**Li4ZrS3O (Cmc2_1): the strain along [100] under uniaxial stress that gives a chosen mean nearest-neighbour distance**

The mean nearest-neighbour distance of Li4ZrS3O (Cmc2_1) should reach 2.146 Å within 0.001 Å. The strain along [100] under uniaxial stress is varied to find the point. Method: PET-MAD-S 1.6, program: UPET. The available settings are -1.6, -0.8, 0, +0.8 and +1.6 %. No others can be run.

First setting 0 %. The value comes out as 2.154 Å.

Stretching a crystal usually moves its atoms apart. The value so far is too high. So -1.6 % is tried next. It gives 2.147 Å.

This lies within the tolerance. The search ends.